Which of 11 crystals of space group R3 has a volume per atom of 12.7 Å³, within 0.7 Å³? To answer this, we calculate the volume per atom of one candidate after another with PBEsol in VASP.

Each candidate's mean atomic mass is known already, and the table below lists it.

```
candidate	mean atomic mass (u)
Zn4Si2GeSnO12	35.1
FeRuBiSbO6	58.4
NaAgBi2O6	64.5
Ga2AsN3	42.7
AlIn6Sb7	112.0
Mg2TiGeO6	26.5
TiMnCr2O6	30.3
Y2GaN3	48.3
Ge7Sn5	91.8
TiNi2SnO6	38.0
AlGa5As4P2	61.4
```

Among crystals of space group R3, a higher mean atomic mass has mostly gone together with a larger volume per atom in earlier results. We use this tendency to choose among the candidates. For TiNi2SnO6, the first candidate, the volume per atom is found to be 10.4 Å³. As the result is too low, we proceed to Y2GaN3, whose mean atomic mass of 48.3 u is higher. The calculation gives 15.2 Å³. Joining the last two results by a straight line, we expect the target at a mean atomic mass of roughly 42.9 u. Among the candidates left, Ga2AsN3 (42.7 u) is nearest, and its result is 12.5 Å³. The value is within the tolerance of the target, and this crystal is the one sought.